Suppose a minimum direct gap of 7.014 eV is required, within 0.200 eV. Which of 12 crystals that contain cadmium provides it? We calculate candidates one at a time, using VASP with G0W0@PBEsol. These values were computed on structures relaxed beforehand with PBEsol. For every candidate, the mean atomic mass is known in advance:

| candidate | mean atomic mass (u) |
|---|---|
| MgCdHgTe3 (P3m1) | 120 |
| Zn3CdSe4 (P3m1) | 78 |
| CdCN2 (R-3m) | 38 |
| BaMgCdTeO6 (F-43m) | 50 |
| Mg3CdS4 (P-43m) | 39 |
| Be3CdF8 (C2/m) | 24 |
| LaCd2SbO6 (R-3) | 58 |
| CdSO4 (I-4) | 35 |
| CdSe (zinc blende) | 96 |
| MgCd3Se2S2 (P3m1) | 73 |
| Zn2CdTe2Se (P3m1) | 96 |
| MgCdHgSe3 (P3m1) | 96 |

Earlier results for crystals that contain cadmium show that those with a higher mean atomic mass mostly have a smaller minimum direct gap. This guides the choice of the next candidate.

For Mg3CdS4, the first candidate, the result is 4.055 eV. Too low, then. Next is Be3CdF8, whose mean atomic mass of 24 u is lower, and it yields 8.953 eV. From a linear estimate, the target corresponds to a mean atomic mass near 30 u. The closest remaining crystal is CdSO4, at 35 u, and its result is 6.934 eV. Since this crystal meets the target, the search is complete after three runs.